The task is to find, among 11 crystals of space group C2/c, a crystal whose minimum direct gap is 2.062 eV within 0.200 eV. Each candidate is calculated in turn with mBJ, using VASP. The geometries are those obtained by relaxing each crystal with PBE.

The table below lists the mean atomic mass of every candidate, known beforehand.

| candidate | mean atomic mass (u) |
|---|---|
| Nb2O5 | 38.0 |
| Li5HfP3 | 34.0 |
| CsGaS2 | 66.7 |
| SiO2 | 20.0 |
| SnO2 | 50.2 |
| KFeTe2 | 87.5 |
| Y2C2N4O | 30.4 |
| Ag2PbO2 | 91.0 |
| Li2ZrO3 | 25.5 |
| V2O5 | 26.0 |
| K2SiO3 | 25.7 |

Guide for the search: in earlier results for crystals of space group C2/c, a higher mean atomic mass mostly came with a smaller minimum direct gap.

For the first candidate, Li2ZrO3, the result is 4.926 eV. Above the target: the next choice is CsGaS2, with a higher mean atomic mass of 66.7 u, giving 4.479 eV. The value exceeds the target. A crystal with a higher mean atomic mass is next, Ag2PbO2 with 91.0 u, and it gives 2.036 eV. Ag2PbO2 meets the target with 2.036 eV.